### Screening crystals that contain cobalt for formation energy

Which of 11 crystals that contain cobalt has a formation energy of −0.6236 eV/atom, within 0.0200 eV/atom? Candidates are calculated one after another with PBEsol in Quantum ESPRESSO. Below, the candidates appear with their mean atomic mass, which is known in advance.

| candidate | mean atomic mass (u) |
|---|---|
| CoPdPt2Si2Ge2 (I4mm) | 94.6 |
| CrCoTeSe (P3m1) | 79.4 |
| Al3CoNi2 (P2/m) | 42.9 |
| TiCoCu2Se4 (I-42m) | 68.7 |
| MnFeCoNi9 (P4mm) | 58.2 |
| Al3Co2Ag (P4/mmm) | 51.1 |
| Al3Co (R-3m) | 35.0 |
| Li2CoNiO4 (Imma) | 24.4 |
| Fe3CoSe2S2 (Pm) | 56.1 |
| Co2NiPt3 (C2/m) | 127.0 |
| Fe2Co3Ni3 (Pmmm) | 58.1 |

In earlier results for crystals that contain cobalt, crystals whose mean atomic mass is higher mostly had a higher formation energy. The search follows this rule within the family. A first calculation, for Co2NiPt3, yields −0.0329 eV/atom. With the result too high, CrCoTeSe is chosen for its lower mean atomic mass of 79.4 u. It returns −0.0609 eV/atom. Too high a value calls for a lower mean atomic mass. The candidate Al3CoNi2, with 42.9 u, is calculated next and gives −0.6182 eV/atom. With this result, the crystal sought has been found, and the search stops after three runs.